The question addressed is at which pressure the mean nearest-neighbour distance of TiSi2O6 (C2) comes to 1.6448 Å, within 0.0005 Å. It is answered with SevenNet-0 calculations in SevenNet. Runs are possible only at the following settings: 0, 2.5, 5, 7.5 and 10 GPa.

A first run is made at 0 GPa and gives 1.6510 Å.
Because pressure usually brings the atoms closer together, and the value so far is too high, the search was moved to 2.5 GPa. A value of 1.6481 Å was found.
From a straight line through the two most recent results, the target is expected near 5.3 GPa. At 5 GPa, the closest available setting, 1.6450 Å is obtained.
This is within the tolerance, and the search ends after three runs.